The strain along the line at right angles to a shortest lattice vector under uniaxial stress at which the film height of Sb2Te3 (single layer) reaches 6.34 Å, within 0.01 Å, is sought here by calculations with PET-OMAD-S in UPET. The settings considered here are restricted to 0, +1, +2 and +4 %.

The search is begun at 0 %, where 6.50 Å is found. Since the result at the outermost setting already exceeded the target, only settings on one side were left. The calculation was then repeated with +2 %, which gave 6.42 Å. A linear estimate from the last two runs places the target near +4.0 %. The closest setting available is +4 %, and it yields 6.34 Å. With 6.34 Å at +4 %, the target is met within the tolerance.